Here the search is over 10 crystals that contain silicon for a minimum optical phonon frequency of 52.87 cm⁻¹, allowing 5.00 cm⁻¹. The calculations are done one at a time with PET-MAD-S 1.6 in UPET. Here is the bulk modulus for each candidate, taken from earlier calculations:

| candidate | bulk modulus (GPa) |
|---|---|
| ZrSi2C3 (P3m1) | 174.29 |
| W2MoSi6 (C222) | 200.61 |
| HfSi3Ge2C2 (Pmm2) | 117.24 |
| ZnAg2SiS4 (I-4) | 62.66 |
| Si4SnC5 (I-4) | 193.69 |
| Si4GeSn3 (R3m) | 60.31 |
| Si4Ge2SnC3 (P3m1) | 118.74 |
| Ti3W2MoSi3 (I4mm) | 159.55 |
| HfTi7Si8 (Pm) | 138.03 |
| Si6SnC (R3m) | 95.77 |

For crystals that contain silicon, earlier results show that those with a higher bulk modulus mostly have a higher minimum optical phonon frequency. That helps decide which candidate to try next. For the first calculation I took Si4SnC5. The result is 230.65 cm⁻¹. Since the result is too high, I moved to a crystal with a lower bulk modulus, namely Si4GeSn3 (60.31 GPa), which gives 36.02 cm⁻¹. From a straight line through the two most recent results, the target should sit at a bulk modulus of about 71.86 GPa. The best match left is ZnAg2SiS4 at 62.66 GPa, giving 28.14 cm⁻¹. With ZnAg2SiS4 the value went the wrong way, contrary to the expected trend. The bulk modulus clearly does not determine everything. Since the result is too low, I moved to a crystal with a higher bulk modulus, namely HfSi3Ge2C2 (117.24 GPa), which gives 52.23 cm⁻¹. So this is the one, and the search ends after four runs.